## Crystals that contain mercury screened for a target minimum direct gap

Out of 8 crystals that contain mercury, one with a minimum direct gap of 1.220 eV is wanted, within 0.050 eV. The minimum direct gap of each candidate is calculated separately, with B3LYP in the unnamed plane-wave code. The calculations were performed on crystal structures previously relaxed with PBEsol.

The following table gives the mean atomic mass of every candidate. These values are known beforehand.

\begin{tabular}{lrr}
\hline
candidate & structure & mean atomic mass (u) \\
\hline
MgHg4S5 & I-4m2 & 99 \\
Zn3HgS4 & P3m1 & 66 \\
Cd3HgTe3S & Pmm2 & 119 \\
ZnHg4S5 & I-4m2 & 103 \\
HgPb3Te3S & Pmm2 & 155 \\
Zn3HgTe3S & Pmm2 & 101 \\
Mg3HgTe3S & Pmm2 & 86 \\
CdHg4S5 & I-4m2 & 108 \\
\hline
\end{tabular}

Earlier results for crystals that contain mercury show that those with a higher mean atomic mass mostly have a smaller minimum direct gap. This guides the choice of candidates. We start with Zn3HgS4, which gives 2.273 eV. The result is above the target. We therefore move to a crystal with a higher mean atomic mass, namely Cd3HgTe3S (119 u), which gives 1.192 eV. This is the crystal the search was looking for.